### Search among crystals that contain carbon for a specified band gap

Target: a band gap of 3.10 eV, within 0.10 eV, among 11 crystals that contain carbon. Each candidate is calculated in turn with G0W0@PBEsol in VASP 6.6.1. Relaxation of the crystal structures had been carried out with PBE beforehand.

Listed below is the mean atomic mass of each candidate, known in advance.

```
candidate    structure  mean atomic mass (u)
MgAl2C2          P-3m1                  20.5
MgCO3             R-3c                  16.9
SnC             P6_3mc                  65.4
SiC        zinc blende                  20.0
ZrSiC2             R3m                  35.8
SnC        zinc blende                  65.4
NbTlC2          P6_3mc                  80.3
K2PtC2           P-3m1                  59.5
GeC           wurtzite                  42.3
Si3SnC4           P3m1                  31.4
SiPbC2          P6_3mc                  64.8
```

Among crystals that contain carbon, a higher mean atomic mass has mostly gone with a smaller band gap in earlier results, and the search uses this as a guide.

The first candidate is K2PtC2, and its band gap comes out as 1.35 eV.

Next, GeC, picked for its lower mean atomic mass of 42.3 u because the last value was too low. It returns 3.11 eV.

Target of 3.10 eV met. This crystal is the one the search was after.